**Finding the pressure at which TaNb4N5 (C2/m) reaches a target lattice parameter c**

This section determines which pressure brings the lattice parameter c of TaNb4N5 (C2/m) to 7.550 Å within 0.006 Å, using PBEsol in VASP. Calculations are available only at 0, 5, 10 and 15 GPa.

A first calculation at 0 GPa yields 7.636 Å. So far the value is too high. It is known that pressure usually shortens the lattice parameters. The next run accordingly used 5 GPa and obtained 7.595 Å. A linear estimate from the last two runs places the target near 10.5 GPa. The closest setting that can be used is 10 GPa, and it yields 7.550 Å. This satisfies the tolerance around the target 7.550 Å, and the search concludes after three runs.